**Ga5InAs6 (Pm): choosing the share of As replaced by Sn to reach a target lattice parameter c**

The target is a lattice parameter c of 10.254 Å for Ga5InAs6 (Pm), with a tolerance of 0.020 Å. We vary the share of As replaced by Sn and calculate each setting with PBEsol in the unnamed plane-wave code. Keep in mind that calculations can be run only at 0, 4.17, 8.33 and 16.67 %, so the answer has to be one of these settings.

A first run at 8.33 % yields 10.099 Å.

This is too low, and one run does not tell us which way to go, so a second run is made at 16.67 %. It gives 10.259 Å.

The run at 16.67 %, with 10.259 Å, is within tolerance, so 16.67 % is the answer. In total we needed two runs.

An interpolation between the runs suggests that exactly 10.254 Å lies at about 16.41 %.